Our candidates are 11 crystals that contain nitrogen. The goal is a maximum zone-centre phonon frequency without LO shift of 627.2 cm⁻¹, within 8.0 cm⁻¹. Each calculation uses PET-OMat-S in UPET and covers one crystal.

We do not need to calculate the mean atomic mass. It is known for all candidates:

```
candidate	mean atomic mass (u)
Nb3Mo3CN5 (P4mm)	54
Ga5Sb4N (Imm2)	85
AlIn2B3N6 (P31m)	31
Hf4Al2CN (P-3m1)	99
Zr6CN5 (P2/m)	52
SiGe2Sn3N8 (C2/m)	46
Zr5C2N3 (C2/m)	52
AlIn2AsN4 (Pm)	48
HfRuN (Pm)	98
HfNb2CN2 (P3m1)	67
HfTi2CN2 (P-3m1)	52
```

Earlier results give us a rule of thumb for crystals that contain nitrogen. When the mean atomic mass is higher, the maximum zone-centre phonon frequency without LO shift is mostly lower. This guides which candidate we try.

1. First up is AlIn2AsN4, with a maximum zone-centre phonon frequency without LO shift of 746.9 cm⁻¹.
2. That is too high. So next we pick a crystal with a higher mean atomic mass: HfNb2CN2, at 67 u. It gives 597.2 cm⁻¹.
3. We are below the target. So we look for a lower mean atomic mass. Nb3Mo3CN5, at 54 u, gives 630.9 cm⁻¹.

So the search ends here, after three runs. This is the crystal we wanted.